This page records a search among 10 crystals of space group I-42d for an elastic constant C33 of 182 GPa (tolerance 5 GPa). Each candidate was calculated individually with PET-MAD-S 1.6 as implemented in UPET 0.3.1.

The following table lists the mean nearest-neighbour distance of each candidate, taken from earlier calculations.

| candidate | mean nearest-neighbour distance (Å) |
|---|---|
| ZnSiSb2 | 2.6037 |
| CdSnP2 | 2.5383 |
| CdSnSb2 | 2.8269 |
| CdSnAs2 | 2.6365 |
| ZnSnAs2 | 2.5041 |
| CdGeAs2 | 2.4985 |
| Hf2SiN4 | 1.8382 |
| CdSiAs2 | 2.4381 |
| CdPbAs2 | 2.6674 |
| BSi2As | 2.1163 |

Earlier results for crystals of space group I-42d show that those with a larger mean nearest-neighbour distance mostly have a lower elastic constant C33. This tendency guides the choice of the next candidate.

For ZnSnAs2, the first candidate, the calculated elastic constant C33 is 87 GPa. The value lies below the target. CdSiAs2, whose mean nearest-neighbour distance is smaller at 2.4381 Å, is therefore calculated next and gives 83 GPa. Against the rule of thumb, CdSiAs2 takes the result further from the target. This indicates that the mean nearest-neighbour distance does not account for everything, and the search is continued. To raise the result, a candidate with a smaller mean nearest-neighbour distance is needed. BSi2As, at 2.1163 Å, gives 182 GPa. The result falls within the tolerance, so this crystal is the one that was looked for, and the search ends after three runs.